## Strain along [110] under uniaxial stress as a control on the volume per atom of Ge (diamond)

Using Tersoff in LAMMPS 22 Jul 2025, we look for the strain along [110] under uniaxial stress that brings the volume per atom of Ge (diamond) to 22.485 Å³, within 0.010 Å³. The answer has to come from a fixed set of settings, because runs are possible only at -1, -0.5, 0, +0.5 and +1 %.

At 0 %, our first run yields 22.626 Å³. So far the result is too high. We know that stretching a crystal usually gives it more volume. This points us to -0.5 %, and the run there gives 22.555 Å³. We fit a straight line to the last two runs and read off about -0.99 %. The run at -1 %, nearest to that, gives 22.486 Å³. We are now within the tolerance, so no further run is needed. The search takes three runs in total.